This entry records a search among 15 films with (100) faces for an electron affinity of 1.211 eV, within 0.100 eV. I run PBE0@PBE in GPAW 26.7.0 for one candidate at a time. I used structures relaxed with PBEsol as input for these calculations.

The band gap of each candidate is known from earlier calculations:

\begin{tabular}{lrrr}
\hline
candidate & crystal structure & film & band gap (eV) \\
\hline
Si2Ge3Sn(100) & I-4m2 & 4.0 Å, H-capped & 2.86 \\
ZrSiO4(100) & I4\_1/amd & 9.9 Å & 7.08 \\
Cs2S3(100) & Cmc2\_1 & 11.4 Å & 3.30 \\
AlBN2(100) & Pmn2\_1 & 4.2 Å & 4.25 \\
CsCSN(100) & Pnma & 4.0 Å & 5.97 \\
BaSrH2Cl2(100) & – & 9 Å, Sr at the surface & 5.89 \\
Pb4TeSe2S(100) & C2/m & 21.3 Å & 1.59 \\
AgBiSCl2(100) & Cmcm & 4.0 Å & 3.93 \\
AlInO3(100) & C2/m & 18.9 Å & 4.86 \\
KLiZnS2(100) & I-4m2 & 3.9 Å & 4.42 \\
GeO2(100) & P4\_12\_12 & 5.0 Å & 6.23 \\
Al3In2As5(100) & Imm2 & 6.2 Å & 1.55 \\
TeSe5(100) & C2 & 5.3 Å & 1.50 \\
SiGe(100) & I-4m2 & 5.9 Å, H-capped & 2.78 \\
ZrHfO4(100) & Pmmn & 5.4 Å & 5.06 \\
\hline
\end{tabular}

Earlier results for films with (100) faces show that those with a larger band gap mostly have a smaller electron affinity. I use this to guide the choice.

The first candidate is AlBN2(100), and its electron affinity comes out as 2.242 eV.

The result is too high. Next is CsCSN(100), whose band gap is larger at 5.97 eV, and it gives 1.014 eV.

The last two results define a straight line that reaches the target at a band gap of about 5.69 eV. Of the candidates not yet calculated, BaSrH2Cl2(100) (5.89 eV) is closest, and its result is 0.849 eV.

With BaSrH2Cl2(100) the value went the wrong way, contrary to the rule of thumb. The band gap alone does not decide it, and I go on. To bring the value up I go to a smaller band gap: ZrHfO4(100) at 5.06 eV gives 1.154 eV.

So this is the one, found after four runs.